Screening crystals that contain nitrogen for a specified longitudinal speed of sound

Sought: one of 12 crystals that contain nitrogen with a longitudinal speed of sound of 5.6 km/s, within 0.2 km/s. Candidates are calculated one at a time with r2SCAN in VASP 6.6.1.

Earlier calculations provide the volume per atom listed below for each candidate.

| candidate | structure | volume per atom (Å³) |
|---|---|---|
| Al4GaAs3N2 | I-4m2 | 17.164 |
| Y2C3N6 | C2/m | 12.745 |
| Ge2SiN4 | spinel | 9.355 |
| YScC3N6 | Cm | 11.872 |
| WN | WC type | 10.158 |
| Sc4AlN5 | I4/m | 10.893 |
| Zr3TiN4 | Pm-3m | 11.546 |
| Mg3BN3 | P4/mmm | 10.614 |
| Ti4CN3 | Pm-3m | 9.664 |
| In4As3N | P-43m | 24.716 |
| Sc3InN4 | C2/m | 11.778 |
| Ca6SiGeN2 | Fm-3m | 22.089 |

Within crystals that contain nitrogen, earlier results show volume per atom and longitudinal speed of sound mostly moving in opposite directions, a larger volume per atom with a lower longitudinal speed of sound. This guides the search.

1. Mg3BN3 is calculated first and gives 8.6 km/s.
2. Too high. Next is a crystal with a larger volume per atom: Al4GaAs3N2, at 17.164 Å³. It gives 6.7 km/s.
3. Following a linear estimate, the target should lie at a volume per atom of about 20.956 Å³. No remaining crystal is closer to this than Ca6SiGeN2, at 22.089 Å³. Its result is 6.5 km/s.
4. The value lies above the target, so In4As3N is chosen for its larger volume per atom, 24.716 Å³. It yields 4.3 km/s.

No candidate was found for the target of 5.6 km/s. The expected volume per atom lies between 22.089 Å³ and 24.716 Å³, as set by the results and the search rule, and no untried candidate has a value there. Ca6SiGeN2 came closest, with 6.5 km/s.